Finding the pressure that gives NiSnPF (P4/mmm) a target maximum atomic spin moment

At what pressure does the maximum atomic spin moment of NiSnPF (P4/mmm) come to 0.64 μB, within 0.01 μB? To find out, we ran PBE calculations in Quantum ESPRESSO at several settings. The calculations can only be carried out at 0, 4, 8 and 12 GPa, so the answer has to come from among these settings.

Starting from 0 GPa, the result is 0.70 μB.

The first run used the setting at the very end of the range, and its result came out too high. That leaves only the settings on one side of it, so the next run used 4 GPa, which gave 0.67 μB.

A straight line through the last two runs reaches the target at about 8.0 GPa. The nearest available setting is 8 GPa, and it gives 0.64 μB.

The result is within the tolerance, which completes the search after three runs.